For SiSn (P-3m1), the thickness of a hydrogen-capped film with (10-10) faces is varied until the ionisation energy reaches 4.86 eV within 0.02 eV. All runs use PBEsol in GPAW. The set of permitted settings is limited to 3.7, 7.3, 11 and 14.7 Å.

The search starts at 7.3 Å, where the result is 4.59 eV. The value is below the target, and the direction is not yet known. A second run is made at 11 Å, giving 4.46 eV. The last step went the wrong way. The next run is at 3.7 Å, on the other side, and gives 4.87 eV. This is within the tolerance of the target, and the search ends after three runs.